Out of 12 films with (010) faces, the aim was to find one with an ionisation energy of 6.322 eV, allowing 0.100 eV. Candidates were calculated one after another with HSE06@PBE in GPAW. All crystal structures had been relaxed beforehand with PBE.

Each candidate's band gap had been calculated earlier. The values were as follows.

```json
[
  {"candidate": "Mg2ZnO3(010)", "crystal structure": "C2/m", "film": "9.1 Å", "band gap (eV)": 3.13},
  {"candidate": "Si2Ge(010)", "crystal structure": "Imm2", "film": "11.8 Å, H-capped", "band gap (eV)": 1.57},
  {"candidate": "Zn2CdSe2S(010)", "crystal structure": "Cm", "film": "6.1 Å", "band gap (eV)": 2.74},
  {"candidate": "Ge2SnTe3(010)", "crystal structure": "Cm", "film": "4.3 Å", "band gap (eV)": 0.96},
  {"candidate": "SiGe5(010)", "crystal structure": "Imm2", "film": "12.1 Å, H-capped", "band gap (eV)": 1.24},
  {"candidate": "HfGeO4(010)", "crystal structure": "Cmmm", "film": "13.4 Å", "band gap (eV)": 3.03},
  {"candidate": "RbAuBr3(010)", "crystal structure": "C2/m", "film": "7.5 Å", "band gap (eV)": 2.20},
  {"candidate": "AlGa3InAs5(010)", "crystal structure": "Cm", "film": "6.2 Å", "band gap (eV)": 0.96},
  {"candidate": "BiSI(010)", "crystal structure": "Pnma", "film": "6.2 Å", "band gap (eV)": 2.38},
  {"candidate": "AlGa2P3(010)", "crystal structure": "Imm2", "film": "11.7 Å", "band gap (eV)": 1.87},
  {"candidate": "BaGa2As2(010)", "crystal structure": "P2_1/c", "film": "20.2 Å", "band gap (eV)": 1.12},
  {"candidate": "GeSnTeS(010)", "crystal structure": "Cm", "film": "6.3 Å", "band gap (eV)": 0.88}
]
```

For films with (010) faces, earlier results indicated that a larger band gap mostly went with a higher ionisation energy. We used this to choose among the candidates. The first candidate was HfGeO4(010), whose ionisation energy came out as 8.699 eV. The last value exceeded the target, so SiGe5(010), with its smaller band gap of 1.24 eV, was calculated next, giving 4.728 eV. Drawing a straight line through the last two results, we estimated that the target lay at a band gap of about 1.96 eV. The closest remaining candidate was AlGa2P3(010) (1.87 eV), which gave 5.951 eV. The linear estimate from the last two runs was a band gap of about 2.06 eV. Among the crystals left, RbAuBr3(010), at 2.20 eV, was nearest, and its calculation gave 7.317 eV. The search was closed after four runs. Based on what had been computed and on the rule that steered the choice of candidates, a band gap between 1.87 eV and 2.20 eV was expected for the wanted crystal. No untried candidate fell between those bounds. The result nearest to the goal was 5.951 eV, obtained for AlGa2P3(010).